At which pressure does the mean nearest-neighbour distance of SrMnBi2 (I4/mmm) come to 2.9617 Å, within 0.0040 Å? We find out with PBEsol in the unnamed code. Our data set gives results at 0, 1.5, 3 and 6 GPa only.

We start at 0 GPa. The result is 3.0460 Å. Our current result is too high. Because pressure usually brings the atoms closer together, we choose 1.5 GPa next. That run gives 3.0187 Å. The last two runs give a linear estimate of about 4.6 GPa. We choose 6 GPa, the closest setting, and find 2.9604 Å. That is close enough to 2.9617 Å, and we stop here after three runs.